# Share of Ge replaced by Sn required for a given Debye temperature of Si7Ge3C2 (Cm)

For Si7Ge3C2 (Cm), the share of Ge replaced by Sn is varied until the Debye temperature equals 301.7 K within 10.0 K. Each run uses PET-OMat-S in UPET 0.3.1. For this search, runs are limited to 0, 33.3, 66.7 and 100 %.

At 33.3 %, the first calculation yields 487.6 K. Since the value is too high and its dependence on the setting is not yet known, a second run is made at 66.7 %. It gives 426.5 K. The value approached the target but did not reach it. The next setting, 100 %, lies further on and gives 301.1 K. With this result inside the tolerance of the target, the search is complete. Interpolation between the runs places an exact value of 301.7 K at about 99.8 %.

The table that follows summarizes every run, in the order in which it was made.

| share replaced (%) | elastic Debye temperature (K) |
|---|---|
| 33.3 | 487.6 |
| 66.7 | 426.5 |
| 100 | 301.1 |